Which of 12 crystals of space group P4/mmm that contain palladium has a density of states near the Fermi level of 0.87 states/eV per atom, within 0.04 states/eV per atom? The density of states near the Fermi level is calculated with LDA in SIESTA, one candidate at a time. Structures used here come from an earlier relaxation with PBEsol.

The candidates and their known mean atomic masses are:

```
candidate   mean atomic mass (u)
PdPt                         151
ScCu2Pd                       70
FePdPt2                      138
MnFeNi4Pd2                    70
MnFeNi5Pd                     64
FeCo2Pd                       70
MnFePd6                       94
ZrCu2Pd                       81
TiCu2Pd                       70
Mn2Pd5Pt                     105
Mn2CoPd                       69
CoPd3                         95
```

The choice among crystals of space group P4/mmm that contain palladium is guided by earlier results. Within crystals of space group P4/mmm that contain palladium, a higher mean atomic mass mostly comes with a higher density of states near the Fermi level.

The first candidate is CoPd3, with a density of states near the Fermi level of 1.63 states/eV per atom. With the value too high, the next candidate is MnFeNi5Pd, with a lower mean atomic mass (64 u). It yields 0.85 states/eV per atom. The crystal matches the target of 0.87 states/eV per atom. The search ends after two runs.